Calculations with LAK (VASP 6.6.1) were run on one candidate after the other to find which of 8 crystals of space group Cmcm has a band gap of 4.351 eV, with a tolerance of 0.200 eV. For every crystal, the structure entering these calculations had first been relaxed with PBEsol. For each candidate, the known mean atomic mass is given in the following table.

```
candidate  mean atomic mass (u)
CsCu2Cl3                     61
NaIO2F2                      37
CaMoO3                       37
AgAuS                       112
WMoO6                        47
CaAgPO4                      35
GaIn2As3                     87
MgMoO4                       31
```

In earlier results for crystals of space group Cmcm, a higher mean atomic mass usually came with a smaller band gap. Candidates were selected with this in mind.

First in line is WMoO6, yielding 0.738 eV. Since the value falls short, a candidate with a lower mean atomic mass comes next. That is MgMoO4 (31 u), which gives 4.337 eV. The search thus ends with this crystal, which meets the target within the tolerance.